### Candidates among crystals of space group R-3 for a required band gap

For 14 crystals of space group R-3, the band gap is computed one by one with PBE using Quantum ESPRESSO 7.5, until a value of 1.79 eV within 0.20 eV is found. Prior to these calculations, all structures were relaxed using PBEsol.

The mean atomic mass of each candidate is already known and is listed below.

```
candidate,mean atomic mass (u)
AlCoO3,26.78
PdPt3Se8,110.29
Li2NbBiO6,41.18
AlFeBi2O6,59.68
RbBrF6,34.92
NaBrF6,27.11
LiBrF6,25.10
La2AlFeO6,45.66
KBrF6,29.12
CsBrF6,40.85
Ba2LaIrO6,70.18
MgTiO3,24.03
NaSbO3,38.55
CaMnO3,28.60
```

Earlier results for crystals of space group R-3 show that a higher mean atomic mass mostly goes with a smaller band gap. This is used to guide the choice of candidates. The first candidate is NaBrF6, and its band gap comes out as 3.65 eV. Too high a value calls for a higher mean atomic mass, and AlFeBi2O6, with 59.68 u, is calculated next, yielding 0.81 eV. By a straight line through the last two points, the target lies near a mean atomic mass of 48.44 u. La2AlFeO6, with 45.66 u, comes closest and gives 0.28 eV. For La2AlFeO6, the rule of thumb fails, as the result departs from the target. Other factors besides the mean atomic mass must play a part, and the search proceeds. As the value lies below the target, CaMnO3 is selected, having a lower mean atomic mass of 28.60 u. It gives 1.72 eV. The target, 1.79 eV, is met by this crystal, which is therefore the one sought.